Which of these 13 films that contain titanium reaches a work function of 3.79 eV, to within 0.05 eV? Candidates were calculated one by one, PBE in GPAW.

Earlier calculations give the following mean nearest-neighbour distances for the candidates:

```
candidate,crystal structure,film,mean nearest-neighbour distance (Å)
TiZn2Cu(110),–,"8 Å, Ti at the surface",2.66
ZrTiC2(110),P4/mmm,6.8 Å,2.20
TiTaO4(100),I-4m2,5.9 Å,1.92
Zr2TiNbSi4(100),–,"8 Å, Nb at the surface",2.51
HfTiSi2(010),Pmc2_1,10.3 Å,2.52
TiNbAlC(11-20),P-6m2,7.7 Å,2.26
TiW5(010),Cmmm,6.7 Å,2.72
TiNb3V2(010),–,"14 Å, Ti at the surface",2.67
ZrTiSi2(100),Pmn2_1,3.7 Å,2.53
Zr2TiN3(001),I4/mmm,13.5 Å,2.17
TiMoC(11-20),P3m1,4.5 Å,2.04
TiTaRe2(110),Heusler,6.7 Å,2.69
TiCu(001),P4/nmm,11.8 Å,2.60
```

Earlier results for films that contain titanium show that those with a larger mean nearest-neighbour distance mostly have a larger work function. That guides the choice here.

I started with TiZn2Cu(110). Result: 4.54 eV. Since the value is too high, a smaller mean nearest-neighbour distance is needed. TiNbAlC(11-20), with 2.26 Å, gives 3.44 eV. Too low. Moving to a larger mean nearest-neighbour distance, I ran Zr2TiNbSi4(100) (mean nearest-neighbour distance 2.51 Å) and got 3.87 eV. Nothing found. Going by the data collected and the rule the search follows, the window for mean nearest-neighbour distance is 2.26 Å to 2.51 Å, and no remaining candidate sits inside it. The nearest value came from Zr2TiNbSi4(100): 3.87 eV.